The question is which of 8 films that contain gallium reaches an ionisation energy of 5.31 eV to within 0.06 eV. Candidates are calculated one after another with PW91 in SIESTA. Geometries were taken from a prior relaxation with PBEsol.

Earlier calculations give the following values of band gap for the candidates.

\begin{tabular}{lrrr}
\hline
candidate & crystal structure & film & band gap (eV) \\
\hline
AlGa2AsP2(11-20) & P3m1 & 3.9 Å & 1.900 \\
Ga3SbAs2(100) & C2 & 18.5 Å & 0.686 \\
Sc3Ga2N5(100) & C2/m & 13.5 Å & 0.836 \\
Al2GaAs3(100) & Imm2 & 4.0 Å & 1.858 \\
AlGa2P2N(100) & Imm2 & 5.4 Å & 0.172 \\
Y2ScGaN4(010) & Cm & 6.5 Å & 1.399 \\
GaCuSe2(110) & I-42d & 4.0 Å & 1.982 \\
GaInN2(010) & Pmc2\_1 & 11.7 Å & 0.618 \\
\hline
\end{tabular}

Earlier results for films that contain gallium show that those with a larger band gap mostly have a higher ionisation energy. This guides the choice of candidates.

Candidate 1: GaCuSe2(110). Result: 5.52 eV.

The result exceeds the target. The next candidate therefore has a smaller band gap: Al2GaAs3(100) (1.858 eV), which gives 5.40 eV.

Too high. Moving to a smaller band gap, the search takes Y2ScGaN4(010), whose band gap is 1.399 eV, and obtains 2.94 eV.

Search concluded without a match. On the results so far and the selection rule, the sought crystal should have a band gap between 1.399 eV and 1.858 eV, yet none of the remaining candidates falls within that interval. The closest value obtained was that of Al2GaAs3(100), at 5.40 eV.